The volume per atom of TaSi3C4 (P3m1) is to be brought to 11.626 Å³, within 0.010 Å³, by choice of the strain along [0001] under uniaxial stress. Runs at several settings are calculated with PBE in VASP. Only the settings -1.6, -0.8, 0, +0.8 and +1.6 % can be used for the runs.

A first run at 0 % gives 11.512 Å³. It is known that stretching a crystal usually gives it more volume. With the current value too low, the search was therefore moved to +1.6 %, which gave 11.631 Å³. Since the tolerance is satisfied, the search stops at this point, after two runs.